## Finding the thickness of a film with (111) faces that gives CaF2 (fluorite) a chosen band gap

Calculations with PBE in Quantum ESPRESSO determine the thickness of a film with (111) faces that brings the band gap of CaF2 (fluorite) to 6.59 eV within 0.01 eV. Of all settings, only 6.4, 9.6, 12.7 and 15.9 Å can be used for runs.

First run at 15.9 Å gives 6.66 eV.

9.6 Å is tried next, as the first run, made at the outermost setting, came out too high and left settings on one side only. Result: 6.59 eV.

The search is complete after two runs, as this result lies within tolerance.